The question here is at which thickness of a film with (11-20) faces the electron affinity of GeTe (R3m) comes to 3.76 eV, to within 0.01 eV. Calculations with HSE06@PBE in GPAW are used to find it. The crystal structures used here had been relaxed beforehand with PBEsol. Only the following settings can be computed: 4.2, 8.3, 12.5 and 16.6 Å.

We begin at 12.5 Å, which gives 3.91 eV. The result exceeds the target, and we do not yet know which way to go. So we try 8.3 Å, where the value is 3.87 eV. The last step went the right way but not far enough, so we go further, to 4.2 Å. This gives 3.76 eV. This value is close enough to the target, so the search is finished.